## Finding the biaxial strain in the (0001) plane that gives Zn2TeS (R3m) a chosen phonon-limited hole mobility at 300 K in the strained plane

Target: a phonon-limited hole mobility at 300 K in the strained plane of 230 cm²/(V s) for Zn2TeS (R3m), within 2 cm²/(V s). The setting to vary is the biaxial strain in the (0001) plane. All runs use PBEsol in Quantum ESPRESSO. For the mobility, the bands were fitted to HSE06 in VASP, and the electron–phonon couplings come from a GGA in Quantum ESPRESSO. The search is limited to 0, +0.75, +1.5 and +2.25 %. Runs cannot be made at any other setting.

First run: at +2.25 %, the value is 217 cm²/(V s). Run one sat at the edge of the available settings. It came out too low. The remaining candidates all lie on one side. Next is +0.75 %. Its value is 243 cm²/(V s). The last two runs define a straight line. It meets the target near +1.50 %. The run is made at +1.5 %, the nearest setting, and gives 230 cm²/(V s). This is within the tolerance. The search ends.